At which biaxial strain in the (100) plane does the in-plane stress of Mg2CdO3 (C2/m) come to 2.1 GPa, within 0.4 GPa? We answer this with PET-OMAD-S runs in UPET 0.3.1. The setup allows runs at -1.5, -0.75, +0.75 and +1.5 % and at no other settings.

Starting point -0.75 %. Result: -2.1 GPa.

The current value is too low. Because more stretching needs more tensile stress, the search continues with +0.75 % and gets 1.9 GPa. This meets the target of 2.1 GPa, so no further runs are needed.